Using PET-MAD-S 1.6 in UPET 0.3.1, we determine at which strain along [0001] under uniaxial stress the volume per atom of Zn3AlInO6 (R3m) comes to 11.48 Å³, within 0.01 Å³. Keep in mind that runs exist only for -1, 0, +1 and +2 %, so the answer must be one of these settings.

The search starts at 0 %, and the value there is 11.43 Å³.

The value so far is too low. Since stretching a crystal usually gives it more volume, the next setting to try is +2 %, which gives 11.52 Å³.

From the last two runs, a linear estimate places the target at roughly +1.1 %. The next run is at +1 %, the closest available setting, and yields 11.47 Å³.

This is close enough to 11.48 Å³ to stop, after three runs in total.